Screening crystals of space group Imm2 for a target maximum atomic spin moment

The aim is to find, among 9 crystals of space group Imm2, one with a maximum atomic spin moment of 1.8 μB within 0.2 μB. Candidates are calculated one by one using PBE in the unnamed code.

The candidates and their volume per atom, as found in earlier calculations, are as follows.

```
candidate   volume per atom (Å³)
Fe2CoNi                   11.315
Co4NiRh2                  11.977
BaMnPbSb                  31.819
Eu2MnCrBi4                28.072
YTiAl2O6                  10.015
Eu2MnCrAs4                20.813
TiVO4                     11.378
Eu2MnCrSb4                25.779
HfTiNbO6                  10.329
```

The search draws on a trend seen in earlier results for crystals of space group Imm2, where a larger volume per atom mostly comes with a larger maximum atomic spin moment.

For the first candidate, Eu2MnCrAs4, the result is 6.7 μB.

Too high. The next choice is HfTiNbO6, whose volume per atom of 10.329 Å³ is smaller, and it yields 0.4 μB.

Linear estimate for the volume per atom at the target: about 12.659 Å³. Nearest remaining candidate: Co4NiRh2, at 11.977 Å³, giving 1.8 μB.

This is the crystal the search was looking for, so it ends here.